The task is to find the strain along [11-20] under uniaxial stress at which MgZnSi2O6 (R3) has a volume per atom of 8.813 Å³, within 0.007 Å³. For this, calculations are made with r2SCAN in the unnamed plane-wave code. For this question, the settings at which runs can be carried out are -3.6, -2.4, -1.2 and 0 %, and no others.

First, the calculation is run at -2.4 %, giving 8.766 Å³.

The result obtained so far is too low. This can be corrected by using the fact that stretching a crystal usually gives it more volume. On that basis -1.2 % is chosen, giving 8.815 Å³. This is within the tolerance, so the search is complete.